Target: an elastic constant C11 of 135.30 GPa, within 10.00 GPa. Candidates: 9 crystals of space group R3m. Method: PET-MAD-S 1.6 in UPET, one candidate per run.

The table lists the mean nearest-neighbour distance for each candidate, taken from earlier calculations.

| candidate | mean nearest-neighbour distance (Å) |
|---|---|
| AlIn4N5 | 2.0740 |
| Al2In3Sb3As2 | 2.6322 |
| NbSiC2 | 1.9571 |
| Ga3In2P5 | 2.4058 |
| Zn5Te4Se | 2.5866 |
| Mg4CdSe2S3 | 2.4911 |
| Tl3SbTe3 | 3.0522 |
| ZnSiN2 | 1.7761 |
| Al2AsP | 2.3962 |

Among crystals of space group R3m, earlier results link a larger mean nearest-neighbour distance to a lower elastic constant C11 in most cases. The search uses this. The first candidate is Tl3SbTe3, with an elastic constant C11 of 20.36 GPa. Since the result lies below the target, Al2In3Sb3As2 comes next, with a smaller mean nearest-neighbour distance of 2.6322 Å. Its value is 85.75 GPa. Drawing a straight line through the two latest points gives a mean nearest-neighbour distance near 2.3139 Å, so Al2AsP (2.3962 Å) is next. It gives 138.91 GPa. That matches the target of 135.30 GPa, so this is the crystal sought. The search ends after three runs.